There are 12 films that contain silicon to choose from. We look for one with an ionisation energy of 8.498 eV, within 0.100 eV. The ionisation energy is calculated with PBEsol in GPAW, one candidate at a time. The atomic positions and cells had already been relaxed with PBE. Previous calculations provide the band gap for all candidates. They are listed in the following table.

```
candidate,crystal structure,film,band gap (eV)
SiC(110),zinc blende,"12.3 Å, H-capped",1.7
Si2GeSn(11-20),R3m,"4.1 Å, H-capped",2.0
Si3Ge(11-20),P3m1,"7.8 Å, H-capped",1.7
SnSiO4(010),Cmmm,13.0 Å,1.4
SiO2(0001),P3_221,7.4 Å,3.5
Si3C(11-20),R3m,3.4 Å,0.8
Si2N2O(010),Cmc2_1,5.5 Å,2.6
SiPbC2(11-20),R3m,3.4 Å,0.6
SiSnC2(11-20),P6_3mc,8.4 Å,0.4
TiSiO4(100),Cmmm,6.3 Å,3.0
SiGeO4(010),P2_1/c,6.6 Å,2.7
Si2Ge3O10(001),–,"7 Å, Si at the surface",0.4
```

Earlier results for films that contain silicon show a trend. Those with a larger band gap mostly have a higher ionisation energy. We use this to choose the next candidate.

SiSnC2(11-20) is calculated first. Its ionisation energy is 4.758 eV.

The last result is too low. We therefore try TiSiO4(100), whose band gap of 3.0 eV is larger. This gives 7.803 eV.

This is too low. So we pick a crystal with a larger band gap: SiO2(0001), with 3.5 eV. It gives 8.451 eV.

The value agrees with 8.498 eV within the tolerance. So this crystal is the one we wanted.